The question was at which pressure the mean nearest-neighbour distance of SiGe (P3m1) reached 2.372 Å, within 0.001 Å. It was answered with PBEsol calculations in GPAW 26.7.0. Runs were available for 0, 1, 2 and 3 GPa, and only for these.

Starting at 0 GPa, the calculation returned 2.390 Å. It is known that pressure usually brings the atoms closer together. With the value too high, 1 GPa was chosen next and gave 2.380 Å. The straight line through the last two points crossed the target at about 1.8 GPa. At 2 GPa, the nearest setting, the result was 2.372 Å. With this the target of 2.372 Å was met within the tolerance, and the search stopped.